Task: find the share of I replaced by H at which the Poisson's ratio of KI (rock salt) reaches 0.265, within 0.004. Calculations with PBEsol in VASP 6.6.1 answer this. The available settings are limited to 0, 25, 50, 75 and 100 %. No other values can be run.

At 75 %, the result is 0.244.

The first value was too low. A run at 50 %, made to find the direction, gives 0.263.

The result lies within the tolerance, and no further runs are needed.